The task is to find the volume per atom at which Se (bcc) has a pressure of 16.0 GPa, to within 1.0 GPa. The calculations use LDA in the unnamed code. The calculations can be set up for the following settings and no others: 16.645, 18.158, 18.914 and 21.184 Å³.

The first run, at 21.184 Å³, gives -7.6 GPa.

The value so far is too low. Since a smaller volume means a higher pressure, the next run uses 18.914 Å³. It gives 0.4 GPa.

The step helped but was too small. At 18.158 Å³ the result is 4.4 GPa.

A straight line through the last two points hits the target at about 15.97 Å³. At 16.645 Å³, the closest available, we obtain 15.7 GPa.

The deviation from the target of 16.0 GPa is within the tolerance, so no further runs are needed.